**Screening crystals that contain germanium for a target minimum direct gap**

The minimum direct gap of 14 crystals that contain germanium is to be calculated with AM05 in VASP, one candidate at a time, until one meets 0.68 eV within 0.10 eV. The calculations start from structures that had already been relaxed with PBEsol. The following table collects the mean atomic mass, which is known in advance for all candidates.

| candidate | mean atomic mass (u) |
|---|---|
| Si3Ge3N8 (P-6) | 29.6 |
| Mg2SiGeO6 (R3) | 24.5 |
| LaTaSiGeO8 (I-4m2) | 45.7 |
| Cs2Ge2BrCl5 (Cmmm) | 66.8 |
| SiGe (Cm) | 50.4 |
| Ge3N4 (P31c) | 39.1 |
| SiGe (wurtzite) | 50.4 |
| Si3Ge3N8 (Pm) | 29.6 |
| SiGe (zinc blende) | 50.4 |
| Mg2Ge2N3Cl3 (R3) | 34.2 |
| Ge3N2O3 (Cmc2_1) | 36.7 |
| Ru2SiGe (P2_1) | 75.7 |
| GeSn2N4 (P2_1/m) | 52.3 |
| SiGeO4 (I4_1md) | 27.5 |

Previous results for crystals that contain germanium suggest that their minimum direct gap mostly falls as the mean atomic mass rises, being smaller where the mean atomic mass is higher. This relation guided which candidates were tried.

1. We begin with Si3Ge3N8 (Pm), which gives 3.28 eV.
2. To bring the result down, we choose a crystal with a higher mean atomic mass, SiGe (Cm) at 50.4 u, which gives 0.72 eV.

This is the crystal that was sought, and the search ends here.